At which biaxial strain in the (0001) plane does the mean nearest-neighbour distance of WMoSe4 (P-6m2) come to 2.5429 Å, within a tolerance of 0.0020 Å? Calculations with GFN1-xTB, carried out in tblite 0.8.0, are used to answer this. Runs were possible at -1.2, 0, +1.2 and +2.4 % only, and the discussion below is confined to these settings.

A first run is made at 0 %, yielding 2.5474 Å. At -1.2 %, the calculation gives 2.5389 Å. This setting was selected because the preceding value was too high and because stretching a crystal usually moves its atoms apart. No available setting reproduces the target of 2.5429 Å within the tolerance. The target lies between the results for the neighbouring settings -1.2 % and 0 %, yet neither is sufficiently close. The nearer of the two is -1.2 %, with 2.5389 Å, and a linear interpolation between the two results reaches the target at approximately -0.6 %.